Using VASP 6.6.1 with HSE06+BSE, we search for the pressure at which the exciton binding energy of ZnH6C2 (P2_1/c) equals 0.920 eV to within 0.040 eV. All structures had first been relaxed with HSE06+D3, and the calculations were then done on those structures. We are restricted here to a fixed set of settings, namely 0, 2, 4 and 8 GPa.

We start with 0 GPa and obtain 1.455 eV.

Too high at the first, end-of-range setting. That leaves settings on one side only. The next, 4 GPa, gives 0.901 eV.

That lies close enough to the target of 0.920 eV, and the search is complete after two runs.